# Adjusting strain along [110] under uniaxial stress to reach a target minimum direct gap for AlGa2As3 (I-4m2)

Search over strain along [110] under uniaxial stress for AlGa2As3 (I-4m2): the minimum direct gap should come to 0.58 eV within 0.01 eV. Calculations: PBEsol, GPAW 26.7.0. The calculations used structures previously relaxed with PBE. Calculations can be done at 0, +1, +2 and +3 % only.

At +3 % the calculation gives 0.44 eV. First run at an extreme setting: the value is too low. All remaining settings lie on one side of it. Next is +2 %, with a result of 0.50 eV. A straight line through the last two runs reaches the target at about +0.7 %. Nearest available setting: +1 %, giving 0.56 eV. Right direction, not far enough. Next at 0 %: 0.61 eV. The search ends without a match. 0 % and +1 % are neighbours among the available settings, and their results bracket 0.58 eV without either falling within the tolerance. Closest is +1 %, with 0.56 eV. Linear interpolation puts the target at about +0.6 %.